Which of 11 crystals that contain silver has a transverse speed of sound of 1.470 km/s, within 0.050 km/s? The transverse speed of sound is calculated for one candidate at a time with SevenNet-0 in SevenNet. Earlier calculations give the following volumes per atom for the candidates.

\begin{tabular}{lrr}
\hline
candidate & structure & volume per atom (Å³) \\
\hline
ErAgSn & half-Heusler & 25.35 \\
GaInAg2Se4 & P222\_1 & 27.43 \\
AlCuAg & P3m1 & 15.19 \\
NaAgO & P4/mmm & 16.26 \\
CuAg2SeC3S2N3 & Cm & 22.15 \\
ScAgF4 & R-3m & 13.70 \\
LiTaNbAgO6 & C2 & 13.65 \\
Al4AgRhRu2 & R-3m & 14.05 \\
Ag2HgGeSe2S2 & Fmm2 & 25.80 \\
Cu3Ag3Au2Sn4 & P2/m & 19.27 \\
Li2Ag2SO & Immm & 18.04 \\
\hline
\end{tabular}

The choice is guided by earlier results for crystals that contain silver, in which the transverse speed of sound is mostly lower where the volume per atom is larger. Starting with NaAgO, the result is 2.302 km/s. The value is too high. Ag2HgGeSe2S2 is calculated next, because its volume per atom of 25.80 Å³ is larger. The result is 1.312 km/s. The last two results, joined by a straight line, point to a volume per atom near 24.28 Å³. Among those left, ErAgSn at 25.35 Å³ is closest, and it gives 1.459 km/s. It is thus the crystal sought, found after three runs.